The volume per atom of 12 crystals of four elements is calculated one by one with MACE-MPA-0 (MACE) until one reaches 13.5 Å³ within 0.4 Å³. Table of candidates with mean atomic mass, known in advance:

```
candidate   structure  mean atomic mass (u)
TiNb2Co8Mo      P-4m2                  66.8
LaSbSe2O       P4/nmm                  86.9
AlGaAsP        Pmc2_1                  50.7
SrCaSn2O6      P4/mmm                  46.1
YScGaN3          Imm2                  40.9
Sr2ZnMoO6       Fm-3m                  43.3
Al3NiCuRu        P3m1                  50.7
Mn6SiGeC2      P4/mmm                  45.4
ZrCd2SiO6       Fm-3m                  44.0
Sc2Hf2InN5       R-3m                  63.2
ScTaIr6B        F-43m                 154.4
HfTiNbO6         Imm2                  46.1
```

Earlier results for crystals of four elements show that a higher mean atomic mass mostly goes with a larger volume per atom. This guides the choice of candidates here. Run 1, Sr2ZnMoO6: volume per atom 13.0 Å³. To bring the result up, SrCaSn2O6 is calculated next, with a higher mean atomic mass of 46.1 u. It gives 13.7 Å³. This is the crystal sought. Search closed.